The goal is an elastic constant C11 of 88.44 GPa, within 8.00 GPa, among 14 crystals that contain strontium. We calculate candidates one by one with SevenNet-l3i5 in SevenNet.

For each candidate, we already know the formation energy from previous calculations. The table collects these values.

```json
[
  {"candidate": "SrSb2O6 (P-31m)", "formation energy (eV/atom)": -1.924},
  {"candidate": "SrRuS3 (cubic perovskite)", "formation energy (eV/atom)": -0.553},
  {"candidate": "SrBi2O6 (P-31m)", "formation energy (eV/atom)": -1.369},
  {"candidate": "Sr2ZrSnO6 (P4/mmm)", "formation energy (eV/atom)": -2.692},
  {"candidate": "Sr2NF (Fd-3m)", "formation energy (eV/atom)": -1.899},
  {"candidate": "Sr2TiPbO6 (P4mm)", "formation energy (eV/atom)": -2.375},
  {"candidate": "SrMg2N2 (P4mm)", "formation energy (eV/atom)": -0.622},
  {"candidate": "BaSr2HfTi2O9 (P-3m1)", "formation energy (eV/atom)": -3.196},
  {"candidate": "SrNbO3 (cubic perovskite)", "formation energy (eV/atom)": -2.760},
  {"candidate": "SrSnF4 (R-3m)", "formation energy (eV/atom)": -3.117},
  {"candidate": "BaSrIrO4 (I4mm)", "formation energy (eV/atom)": -1.887},
  {"candidate": "Sr2HfRuO6 (P4/mmm)", "formation energy (eV/atom)": -2.548},
  {"candidate": "Sr2SnPbO6 (P4/mmm)", "formation energy (eV/atom)": -1.883},
  {"candidate": "Sr3LiNbO6 (R-3c)", "formation energy (eV/atom)": -2.724}
]
```

We choose candidates using a trend from earlier results for crystals that contain strontium: where the formation energy is higher, the elastic constant C11 is mostly lower.

For SrNbO3, the first candidate, we get 333.25 GPa. Since the value is too high, we try SrMg2N2, which has a higher formation energy (-0.622 eV/atom). It gives 150.31 GPa. We need a lower result, so we take SrRuS3, with a higher formation energy of -0.553 eV/atom. The calculation gives 94.77 GPa. The search therefore ends with this crystal as the one we are looking for.